We want the strain along [1-100] under uniaxial stress at which the mean nearest-neighbour distance of AlGa2P3 (P3m1) reaches 2.3593 Å, within 0.0007 Å. PBEsol calculations in VASP answer this. We restrict the search to the settings we can compute, which are -2.4, -1.2, 0, +1.2 and +2.4 %.

The search starts at 0 %, with a result of 2.3571 Å.

Our current result is too low. Because stretching a crystal usually moves its atoms apart, we choose +1.2 % next. That run gives 2.3594 Å.

The result is within the tolerance, so no further run is needed.

To hit 2.3593 Å exactly, the setting would be about +1.15 %, by interpolation between the runs.